Which pressure brings Sc2SeO2 (I4/mmm) to the wanted lattice parameter c

To find the pressure at which the lattice parameter c of Sc2SeO2 (I4/mmm) comes to 10.99 Å (within 0.03 Å), I did a series of PBE calculations with SIESTA. The setup allows runs at 0, 5, 10 and 15 GPa, but not at any other setting.

The first run, at 0 GPa, gave 11.40 Å. With the current value too high, and given that pressure usually shortens the lattice parameters, the sensible next step was 5 GPa. It produced 11.17 Å. Going by a straight line through the last two points, about 8.9 GPa should hit the target. The nearest setting, 10 GPa, gave 10.98 Å. That was close enough, so the search ended after three runs.

In case it helps, the table below has each of these runs, in the order they were made.

\begin{tabular}{lr}
\hline
pressure (GPa) & c (Å) \\
\hline
0 & 11.40 \\
5 & 11.17 \\
10 & 10.98 \\
\hline
\end{tabular}